### Crystals that contain titanium: selection by bulk modulus

Among 9 crystals that contain titanium, one is sought whose bulk modulus equals 185.61 GPa within 5.00 GPa. Each candidate is calculated in turn with PET-MAD-S 1.6 in UPET 0.3.1.

The following table summarizes the formation energy of the candidates, as obtained in earlier calculations.

\begin{tabular}{lr}
\hline
candidate & formation energy (eV/atom) \\
\hline
TiTaVSi6 (P2) & -0.475 \\
TiTa2Si6 (C222) & -0.491 \\
ZrTi2TaSi8 (Amm2) & -0.521 \\
TiMoN2 (C2/m) & -1.154 \\
Ti3W2Si3 (P6\_3/mcm) & -0.631 \\
TiSi4C5 (Imm2) & -0.281 \\
Ti2VMoN4 (Cm) & -1.388 \\
TiNbCN (P4/mmm) & -1.273 \\
TiTa2MoSi8 (Pmm2) & -0.334 \\
\hline
\end{tabular}

Earlier results for crystals that contain titanium show that those with a higher formation energy mostly have a lower bulk modulus. This guides the choice of candidates.

Starting with TiNbCN, the search obtains a bulk modulus of 252.67 GPa. Because the last result is too high, the search moves to a crystal with a higher formation energy, namely Ti3W2Si3 (−0.631 eV/atom). The result is 182.78 GPa. That result is within the tolerance, so this is the crystal that was sought.